Volume per atom of Al3InAs2P2 (Pmm2) as a function of biaxial strain in the (010) plane

At which biaxial strain in the (010) plane does Al3InAs2P2 (Pmm2) attain a volume per atom of 22.4 Å³, within a tolerance of 0.1 Å³? Calculations with PBEsol in GPAW are used to answer this. Calculations are available only at the following settings: -1.5, 0, +1.5 and +3 %.

At 0 %, the starting point, the calculation returns 22.8 Å³. At this stage the result is too high. It is known that stretching a crystal usually gives it more volume. The search therefore moves to -1.5 %, where the calculated value is 22.4 Å³. This value agrees with the target of 22.4 Å³ within the tolerance, so no further run is required.